### Finding the pressure that gives AlAs (zinc blende) a chosen minimum direct gap

At which pressure does the minimum direct gap of AlAs (zinc blende) reach 3.95 eV, within 0.03 eV? Calculations with PBE0@PBE in GPAW 26.7.0 answer this. Relaxation of the structures was done separately, with PBEsol. Calculations are available only at 0, 1.5, 3, 4.5 and 6 GPa.

The search starts at 0 GPa, which gives 3.44 eV. Too low at the end of the range: the first run leaves only one side to search. Running 3 GPa next gives 3.78 eV. By a straight line through the last two points the target lies at about 4.5 GPa. The run at 4.5 GPa, nearest to it, gives 3.93 eV. This is within the tolerance, so the search ends after three runs.